# Finding the share of Pd replaced by Au at which SrZrPd2Sb2 (R3m) reached a chosen distance to the site's neighbours

This search looked for the share of Pd replaced by Au that gave SrZrPd2Sb2 (R3m) a distance to the site's neighbours of 2.8644 Å, within 0.0003 Å. The distance to the site's neighbours was calculated with PBEsol, using VASP. We were able to run the calculations at 0, 7.14, 12.5 and 25 % and at no other settings.

At 25 %, the first calculation gave 2.8652 Å. Since the first run had been at the end of the available settings and its value was too high, the remaining candidates all lay on one side. Running 7.14 % next gave 2.8606 Å. Because the target lay between the values at 7.14 % and 25 %, the next run was placed at 12.5 %, in between, and it gave 2.8645 Å. This met the target: at 12.5 %, the value was 2.8645 Å, after three runs in total. Interpolating between the runs, exactly 2.8644 Å would have been reached at about 12.36 %.